### TaNO (C2/m): finding the share of Ta replaced by Nb that gives the wanted lattice parameter b

The question here is which share of Ta replaced by Nb gives TaNO (C2/m) a lattice parameter b of 3.873 Å, within 0.001 Å. I calculated it with PBE in VASP. Runs are possible at 0, 25, 75 and 100 % and at no other settings.

I began with 25 % and got 3.887 Å. The value is above the target. To see which direction lowers it, I ran 75 % next and got 3.877 Å.

By a straight line through the two latest results the target lies at about 95 %. At 100 %, the closest available, I get 3.873 Å. This lies within the tolerance, which ends the search after three runs.

I have put every run from the steps above into the following table, in the order they were made.

| share replaced (%) | b (Å) |
|---|---|
| 25 | 3.887 |
| 75 | 3.877 |
| 100 | 3.873 |